Question: at which share of Mn replaced by Nb does Mn3Ge (Pm-3n) reach a volume per atom of 16.73 Å³, to within 0.30 Å³? The answer comes from PBEsol calculations run in the unnamed code. Keep in mind that results exist only at 0, 33.3, 66.7, 83.3 and 100 %.

A first calculation at 83.3 % comes out at 15.71 Å³. This is too low. A single run can't tell us which way to move, so the next run is at 33.3 %, giving 12.89 Å³.

That moved away from the target, so we switch to the other side and try 100 %, which gives 16.63 Å³. This is close enough to the target of 16.73 Å³, and the search ends after three runs.